We search 9 crystals of space group Fmmm that contain oxygen for one with a band gap of 1.36 eV, within 0.05 eV. Each candidate is calculated in turn with PBEsol in VASP. For guidance, the table below gives the known mean atomic mass of each candidate.

```
candidate    mean atomic mass (u)
TaAlN2O                      50.4
Nd2NiO4                      58.7
Pd2SeO                       77.0
TaSbN2O                      69.3
In2Sn2IBrO6                  64.2
Nd2CoO4                      58.8
Li2CuAuO2                    51.1
TaSb3O8F4                    46.9
SnSiO4                       35.1
```

For crystals of space group Fmmm that contain oxygen, earlier results suggest that as the mean atomic mass rises, the band gap tends to fall. That helps in choosing which candidate to try.

For SnSiO4, the first candidate, the band gap is 2.33 eV. Too high, so we pick a higher mean atomic mass. For TaAlN2O, with 50.4 u, we get 0.00 eV. We need a higher value, so we choose TaSb3O8F4 with its lower mean atomic mass of 46.9 u. It gives 0.53 eV. We did not find the crystal we were looking for. The results and the guiding rule narrow the mean atomic mass down to the range from 35.1 u to 46.9 u, yet no untried candidate on our list sits inside it. Of everything computed, TaSb3O8F4's value of 0.53 eV came closest.